# Finding the biaxial strain in the (100) plane that gives Bi4Te3S3 (Cm) a desired band gap

Suppose we need the band gap of Bi4Te3S3 (Cm) to be 0.410 eV, within 0.006 eV. Calculations with PBE+D3(BJ) in Quantum ESPRESSO tell us which biaxial strain in the (100) plane achieves this. Calculations are available only at the following settings: 0, +0.8, +1.6 and +2.4 %.

We begin at 0 % and obtain 0.486 eV.

Starting at the limit of the range, the first run gave too high a value. The remaining settings all lie on one side of it. Of these, +0.8 % comes next. Its run gives 0.447 eV.

The last two runs, joined by a straight line, suggest about +1.56 %. We therefore try +1.6 %, the nearest available setting, which gives 0.410 eV.

That is close enough to the target of 0.410 eV, and the search stops.